To find a crystal among 10 crystals of four elements with a band gap of 0.86 eV to within 0.04 eV, sequential HSEsol calculations were carried out in the unnamed code. The geometries were taken from an earlier relaxation with r2SCAN+rVV10. For all candidates, the mean atomic mass was available beforehand and is listed below.

\begin{tabular}{lrr}
\hline
candidate & structure & mean atomic mass (u) \\
\hline
MgGe3Sn2O6 & Pmm2 & 47.97 \\
WMo3Te5S3 & Cm & 100.49 \\
MgGeSn4O6 & Pmm2 & 55.65 \\
MgGe4SnO6 & Pmm2 & 44.13 \\
Re4Te3Se3S2 & P3m1 & 119.06 \\
HfTi2GeS8 & Pmm2 & 50.28 \\
TiNbSe2S2 & P-3m1 & 60.47 \\
Ge2TeSe2S & P3m1 & 77.14 \\
Pt2TeSe2S & P3m1 & 117.96 \\
NbSnSe2S2 & P-3m1 & 72.28 \\
\hline
\end{tabular}

Among crystals of four elements, a higher mean atomic mass had mostly gone with a smaller band gap in earlier results, and this was used to select the next candidate. First, 1.33 eV was obtained for MgGe3Sn2O6. As the result was too high, NbSnSe2S2 followed, with a higher mean atomic mass of 72.28 u. It gave 0.00 eV. The last two results, joined by a straight line, pointed to a mean atomic mass of about 56.56 u. Among those left, MgGeSn4O6 was closest at 55.65 u, and it gave 0.59 eV. From a straight line through the two latest results, the target was expected near a mean atomic mass of 48.04 u. We therefore calculated HfTi2GeS8, with 50.28 u, and obtained 0.87 eV. This crystal was therefore identified as the one sought, and the search ended after four runs.